We look for a crystal with a band gap of 1.2 eV, within 0.1 eV, among 11 crystals that contain potassium. Candidates are calculated one at a time with WC, using GPAW 26.7.0.

The following table gives the mean atomic mass of every candidate. These values are known beforehand.

```json
[
  {"candidate": "KSnSb (P6_3mc)", "mean atomic mass (u)": 93},
  {"candidate": "KNbO3 (cubic perovskite)", "mean atomic mass (u)": 36},
  {"candidate": "K3NaTe2O6 (P-3)", "mean atomic mass (u)": 41},
  {"candidate": "K3Sb (Fm-3m)", "mean atomic mass (u)": 60},
  {"candidate": "K2Na2Br2O (I4/mmm)", "mean atomic mass (u)": 43},
  {"candidate": "K2TiCl6 (Fm-3m)", "mean atomic mass (u)": 38},
  {"candidate": "KMgBi (P4/nmm)", "mean atomic mass (u)": 91},
  {"candidate": "KMgAs (P4/nmm)", "mean atomic mass (u)": 46},
  {"candidate": "K2MoCl6 (Fm-3m)", "mean atomic mass (u)": 43},
  {"candidate": "K2TaNbO6 (Imm2)", "mean atomic mass (u)": 45},
  {"candidate": "K2Hg2BiSb (P-6m2)", "mean atomic mass (u)": 135}
]
```

Earlier results for crystals that contain potassium show that those with a higher mean atomic mass mostly have a smaller band gap. This guides the choice of candidates.

The search begins with KMgBi. Its band gap is 0.5 eV. This is too low, so the next candidate has a lower mean atomic mass: KMgAs, whose mean atomic mass is 46 u. It gives 1.2 eV. That value is close enough to 1.2 eV, so this crystal is the one sought, found after two runs.